Target: a bulk modulus of 194.3 GPa, within 7.0 GPa. Candidates: 14 crystals that contain cobalt. Method: MACE-MPA-0 in MACE 0.3.16, one candidate per run.

For each candidate, the volume per atom is known from earlier calculations. The values are as follows.

| candidate | volume per atom (Å³) |
|---|---|
| MnCo2Ni4Pt (I4/mmm) | 11.910 |
| TiAlCoAg (P4mm) | 14.621 |
| Fe3CoNi8 (C2/m) | 11.181 |
| NbCo6Mo (P4/mmm) | 12.050 |
| Mg12Co5Ni (C222) | 17.212 |
| VCo3Ni2SiGe2 (Pm) | 11.928 |
| V2Ga2CoRe3 (R3m) | 13.725 |
| CoPt (R-3m) | 13.709 |
| Zn2CoTe3 (Imm2) | 28.161 |
| Co2Ir (C2/c) | 12.191 |
| ThCo2Si2 (I4/mmm) | 15.613 |
| Co2Pt5RuSi8 (Cm) | 14.268 |
| TiCo4W (F-43m) | 12.216 |
| Al7Co (Pmmm) | 15.085 |

Earlier results for crystals that contain cobalt show that a larger volume per atom mostly goes with a lower bulk modulus. This guides the choice.

1. First, Zn2CoTe3: the bulk modulus is 43.2 GPa.
2. Below the target, the search moves to a smaller volume per atom and takes Mg12Co5Ni (17.212 Å³). This gives 63.5 GPa.
3. Since the value is too low, we try Fe3CoNi8. Its volume per atom of 11.181 Å³ is smaller. The result is 206.0 GPa.
4. The last two results suggest, by a linear estimate, a volume per atom of about 11.676 Å³. MnCo2Ni4Pt is closest among those left, at 11.910 Å³. It yields 200.4 GPa.

The result for MnCo2Ni4Pt is 200.4 GPa, within the tolerance. The search needed four runs.